# Which biaxial strain in the (010) plane brings Hf2Ti2VSi3 (Pm) to the wanted in-plane stress?

At which biaxial strain in the (010) plane does the in-plane stress of Hf2Ti2VSi3 (Pm) come to 1.453 GPa, within 0.300 GPa? We run PET-OMat-S calculations in UPET to find out. At present the workflow accepts just the settings -1.5, -0.75, +0.75 and +1.5 %.

The first result is -2.579 GPa, at -1.5 %. The result so far is too low. Since more stretching needs more tensile stress, the search moves to +0.75 %, which gives 1.417 GPa. This falls within the tolerance, which completes the search in two runs.